To find where the band gap of Si2GeN4 (Cc) equals 5.294 eV within 0.006 eV, we vary the strain along [001] under uniaxial stress and calculate each setting with GLLB-SC in GPAW. We use crystal structures that were previously relaxed with PBEsol. We compute this quantity only at -3, -2, -1 and 0 %.

Starting at 0 %, we obtain a value of 5.307 eV. The search starts at one end of the range, where the value turns out too high. The remaining settings all lie on one side, and the run with -1 % returns 5.292 eV. This run satisfies the tolerance and completes the search.